The task is to find the biaxial strain in the (001) plane at which WMoTe4 (Pm) has a volume per atom of 24.73 Å³, within 0.04 Å³. I use PBE+D3(BJ) in GPAW 26.7.0 for the calculations. You can choose among 0, +1, +2 and +3 %, since these are the settings at which runs can be done.

I start at 0 % and get 24.26 Å³.

The value so far is too low. Since stretching a crystal usually gives it more volume, I know which side to search on, and I try +2 % next. It gives 24.75 Å³.

The result lies within the tolerance, so I am done after two runs.

If I interpolate between the runs, I expect exactly 24.73 Å³ at about +1.92 %.